I look for a band gap of 4.18 eV, within 0.08 eV, among 10 crystals of space group P6_3mc. The calculations are done with LDA in GPAW 26.7.0, one crystal at a time. These values rest on structures that had already been relaxed, using PBEsol rather than the present method.

Each candidate comes with a known mean atomic mass, given in this table.

| candidate | mean atomic mass (u) |
|---|---|
| ZnTe | 96 |
| Al4As3P | 45 |
| TaSiC2 | 58 |
| Al4AsP3 | 34 |
| ZnS | 49 |
| ZrC | 52 |
| TiGeO4 | 31 |
| MgHgS2 | 72 |
| ZnSe | 72 |
| MoC | 54 |

Earlier results for crystals of space group P6_3mc show that those with a higher mean atomic mass mostly have a smaller band gap. I use this to guide my choice.

1. To begin, I calculate ZnS and obtain a band gap of 2.00 eV.
2. That is too low, so I turn to a crystal with a lower mean atomic mass: TiGeO4, at 31 u. It gives 4.20 eV.

That meets the target 4.18 eV within the tolerance, so the search ends with this crystal.